## Identifying a crystal with a target ionisation energy among films with (110) faces

The task was to identify which of 9 films with (110) faces has an ionisation energy of 3.0 eV within 0.1 eV. The ionisation energy was computed successively for individual candidates with PW91 in Quantum ESPRESSO 7.5. All structures used here were relaxed beforehand with PBE. For each candidate, the band gap is already available from earlier calculations and is given in the table below.

```
candidate         crystal structure                     film  band gap (eV)
GeSn(110)               zinc blende         11.0 Å, H-capped            0.3
PbS(110)                  rock salt                    4.3 Å            1.7
Cs2PtI2Br4(110)                   –    8 Å, I at the surface            1.0
Cs2PtBr6(110)                     –   8 Å, Br at the surface            1.7
Li5Zn7In2P7(110)                  –  14 Å, In at the surface            0.8
LiZnP(110)                        –  14 Å, Li at the surface            1.1
MgSiN2(110)                   I-42d                    8.2 Å            2.5
SiGe(110)               zinc blende         11.9 Å, H-capped            1.0
NbN(110)                     I4_1md                    5.1 Å            0.1
```

Earlier results for films with (110) faces show that those with a larger band gap mostly have a higher ionisation energy. This trend was used to guide the choice among the candidates.

The calculation for PbS(110), taken first, gives 4.9 eV.

The value lies above the target. The next candidate, GeSn(110), has a smaller band gap of 0.3 eV and gives 4.5 eV.

Since the result is too high, NbN(110), whose band gap is smaller at 0.1 eV, was calculated next, giving 3.0 eV.

The result lies within the tolerance, and this crystal is therefore the one sought.